### Maximum zone-centre phonon frequency without LO shift across crystals of four elements and the search for a target value

Among 11 crystals of four elements, I looked for one with a maximum zone-centre phonon frequency without LO shift of 612.2 cm⁻¹ to within 20.0 cm⁻¹. The calculations were done with PBEsol in VASP, one candidate at a time. For reference, these are the bulk moduli of the candidates, known from earlier calculations:

```
candidate    structure  bulk modulus (GPa)
TiMo2CN2         P-6m2               345.6
La2MnCdO6          R-3               145.1
Ga3InSbAs3        Amm2                58.8
Mg2Zn2CdSe5      I-4m2                55.0
AlIn2AsN2         Imm2               109.1
NaAsTeSe           R3m                39.1
YScGaN3           P3m1               194.9
KLaZr2O6        P4/mmm               167.1
SrZnNF          P4/nmm                86.2
Zr2TaNbN4        P-6m2               304.3
KLaSn2O6        P4/mmm               156.9
```

For crystals of four elements, earlier results suggest that the bulk modulus and the maximum zone-centre phonon frequency without LO shift mostly rise together: a higher bulk modulus tends to mean a higher maximum zone-centre phonon frequency without LO shift. I chose the candidates with this in mind.

I started with NaAsTeSe, which gave 210.2 cm⁻¹. The value is too low, so the next choice was YScGaN3, whose bulk modulus is higher at 194.9 GPa. It came out at 611.6 cm⁻¹. That matches the target of 612.2 cm⁻¹ within the tolerance, so this is the crystal I was looking for. It took two runs to find it.